Finding the strain along [001] under uniaxial stress at which Si3Sn3N8 (Pm) reaches a set uniaxial stress

This search looks for the strain along [001] under uniaxial stress at which the uniaxial stress of Si3Sn3N8 (Pm) equals 1.2 GPa within 0.2 GPa. Each run is an r2SCAN calculation in VASP. Calculations can be run at -1.6, -0.8, +0.8 and +1.6 %, but not at values in between or beyond these.

The run at −1.6 % comes first and gives −2.4 GPa.
So far the result has been too low. More stretching needs more tensile stress, which is why I chose +0.8 % for the next run. The result was 1.3 GPa.
The search is complete after two runs, as the result falls within the tolerance.